Search over biaxial strain in the (10-10) plane for AlGaAg2O4 (P-6m2). Target band gap: 0.952 eV ± 0.010 eV. Method PBE, program VASP. Runs are possible only at -1.6, -0.8, 0, +0.8 and +1.6 %.

First run at 0 % gives 0.905 eV. Too low, and the direction is not yet known. Second run at -1.6 %: 1.002 eV. Drawing a line through the last two results gives about -0.78 %. At -0.8 % the result is 0.954 eV. This result is close enough to 0.952 eV, and the search ends.